The question was at which biaxial strain in the (0001) plane the mean nearest-neighbour distance of Zn3TeSeS (P3m1) reaches 2.4178 Å, to within 0.0010 Å. I've tried to answer it with PBE+D3(BJ) calculations in GPAW. We can run at -1.5, -0.75, 0, +0.75 and +1.5 %, but not at anything in between or beyond those.

Starting at 0 %, I obtained 2.4218 Å. Because stretching a crystal usually moves its atoms apart, a value that is too high tells you which side of the range to search. I therefore went to -0.75 % and got 2.4152 Å. So the search ends without a match. The target, 2.4178 Å, falls between the results for the neighbouring settings -0.75 % and 0 %, and neither is within the tolerance. The closest result is 2.4152 Å, for -0.75 %. On a straight line between the two, the target would be met at about -0.45 %.